Finding a target band gap among crystals of space group P3m1

Using G0W0@PBE in ABINIT, I compute the band gap of one candidate after another among 11 crystals of space group P3m1 until one is at 1.2 eV to within 0.1 eV. The structures are not relaxed at this level. I took them from a PBE relaxation done beforehand. I list the known mean atomic mass of every candidate here:

| candidate | mean atomic mass (u) |
|---|---|
| AlGa2AsP2 | 50.5 |
| ZnBeS2 | 34.6 |
| Al3Sb2As | 66.6 |
| MgZnSeS | 50.2 |
| YAlInN3 | 45.5 |
| ScBN2 | 20.9 |
| Ga2AsP | 61.3 |
| CaZnCdS3 | 52.3 |
| Na2CuBr2Cl | 50.8 |
| CdPb2SeS2 | 111.7 |
| Cd2TeSe | 107.8 |

For crystals of space group P3m1, earlier results suggest that when the mean atomic mass is higher, the band gap is mostly smaller. That guides my next pick. For CaZnCdS3, the first candidate, the result is 2.5 eV. That is too high, so next is a crystal with a higher mean atomic mass: Cd2TeSe, at 107.8 u. It gives 0.8 eV. Too low. I moved to Al3Sb2As, whose mean atomic mass is lower (66.6 u), and got 0.8 eV. That is too low, so next is a crystal with a lower mean atomic mass: Ga2AsP, at 61.3 u. It gives 1.2 eV. That matches 1.2 eV within tolerance, so I have my crystal.